The task is to pick, from 14 crystals of space group P4/mmm, a crystal with a volume per atom of 38.2 Å³ within 0.7 Å³. We calculate the volume per atom with PBE in the unnamed code, one candidate at a time.

The mean atomic mass of each candidate is already known and is listed below.

```
candidate,mean atomic mass (u)
SrAlMo4,83.07
SiGe2C2,39.47
Bi2Te5,150.85
Si2P,29.05
Zr2Cl,72.63
Be2H3,4.21
Si,28.09
MgW,104.07
SrAl2O2,34.72
Al2Ge3B3N,35.37
Ti2TaSi3,60.16
LiTaBe2N3,35.42
ZrB2,37.61
Ge2As3,74.01
```

In earlier results for crystals of space group P4/mmm, the mean atomic mass and the volume per atom mostly rise together, those with a higher mean atomic mass having a larger volume per atom. We follow this trend in choosing.

The first candidate is LiTaBe2N3, and its volume per atom comes out as 10.2 Å³.

The value lies below the target, so the next candidate should have a higher mean atomic mass. We choose Bi2Te5 (150.85 u) and obtain 37.8 Å³.

With 37.8 Å³, Bi2Te5 reaches the target of 38.2 Å³, and we stop after two runs.